The aim was a volume per atom of 26.30 Å³ for Pb8SeS7 (P2/m), to within 0.03 Å³, by adjusting the biaxial strain in the (001) plane. The calculations used PBEsol in VASP. No settings other than -1.5, -0.75, 0, +0.75 and +1.5 % can be used for the runs.

At +0.75 %, the calculation gives 26.23 Å³. Because stretching a crystal usually gives it more volume, and the current value is too low, the appropriate next step is +1.5 %. The run there gives 26.39 Å³. The target of 26.30 Å³ falls between the results obtained at the neighbouring settings +0.75 % and +1.5 %. Neither is within the tolerance, so no setting is found. The closest result is the one for +0.75 %, namely 26.23 Å³. A linear estimate between the two points gives about +1.08 %.